The biaxial strain in the (10-10) plane is sought at which the volume per atom of Zr6MnTe2 (P-62m) comes to 22.14 Å³, to within 0.07 Å³. Runs use PBE with the unnamed plane-wave code. The answer is limited to the computed settings, which are -3, -1.5, 0, +1.5 and +3 %.

Starting at +1.5 %, the run gives 21.76 Å³.
The value so far is too low. Since stretching a crystal usually gives it more volume, the next run uses +3 %, which gives 22.11 Å³.
With this run the target of 22.14 Å³ is reached within the tolerance, after two runs in all.